At which strain along [100] under uniaxial stress does the mean nearest-neighbour distance of MgSiO3 (Cmcm) reach 1.8491 Å, to within 0.0006 Å? Calculations with PBEsol in VASP can answer that. Not every setting is open to calculation. Runs can be carried out at -1.2, 0, +1.2 and +2.4 % only.

To begin with, a calculation at +2.4 % yields 1.8571 Å. The result so far is too high, and physics points the way: stretching a crystal usually moves its atoms apart. Moving accordingly to 0 % gives 1.8493 Å. Close enough: the search is complete.